Determination of the share of Ta replaced by Nb that gives Ta3Al2W3 (R32) a specified density

The aim is to determine at which share of Ta replaced by Nb the density of Ta3Al2W3 (R32) reaches 13.8 g/cm³, within 0.2 g/cm³. This is addressed with calculations at the PBEsol level in VASP. Calculations are available only at 0, 33.3, 66.7 and 100 %.

Starting at 0 %, the calculation gives 14.8 g/cm³. A value that is too high at the very edge of the range leaves only one direction open. Accordingly, 66.7 % is tried next, with a result of 12.6 g/cm³.

A straight line through the last two runs reaches the target at about 30 %. The nearest available setting lies at 33.3 %, where the result is 13.7 g/cm³. This is within the tolerance of the target, and the search ends here.